## Searching crystals that contain magnesium for a given transverse speed of sound

The goal is to find, among 9 crystals that contain magnesium, a crystal whose transverse speed of sound is 3.318 km/s to within 0.070 km/s. The transverse speed of sound was computed with PET-OMat-S in UPET, candidate by candidate. For each candidate, the mean atomic mass is already available:

```
candidate	mean atomic mass (u)
MgCd5Te5Se (Cm)	109
MgGaInO4 (Imma)	39
Mg2Si2As3P (C2)	45
MgNiF4 (Cmmm)	26
MgCu2SnTe4 (I-4)	98
Ba2Mg3Hf2Co2 (P2/m)	91
Mg3CdTe4 (Cm)	87
Mg3Zn3Se4S2 (P-4m2)	54
Mg2GeSnO6 (R3)	34
```

What helps here is that, in earlier results for crystals that contain magnesium, a higher mean atomic mass has mostly come with a lower transverse speed of sound. So the mean atomic mass can guide which one to check.

Starting with Mg2GeSnO6, the calculated transverse speed of sound is 3.974 km/s. That's too high, so next is a crystal with a higher mean atomic mass: Mg3Zn3Se4S2, at 54 u. It gives 2.419 km/s. Too low. Moving to a lower mean atomic mass, the next candidate is MgGaInO4 (39 u), which gives 3.364 km/s. This crystal fits 3.318 km/s, which means the search is over after three runs.